## How biaxial strain in the (0001) plane controls the minimum direct gap of HfCdB2O6 (R-3)

Calculations in VASP 6.6.1 with PBEsol are used here. They should find the biaxial strain in the (0001) plane at which HfCdB2O6 (R-3) reaches a minimum direct gap of 4.21 eV, within 0.02 eV. The choice of settings is fixed. Calculations can be done at 0, +0.8, +1.6 and +2.4 %, and at no other values.

Run one is at 0 %. It yields 4.44 eV. The first run used the setting at one end of the range. Its result was too high. Only settings on one side remain, so +1.6 % comes next. It gives 4.20 eV. Close enough. The target of 4.21 eV is reached, and the search ends after two runs. Between the runs, an interpolation puts exactly 4.21 eV at about +1.533 %.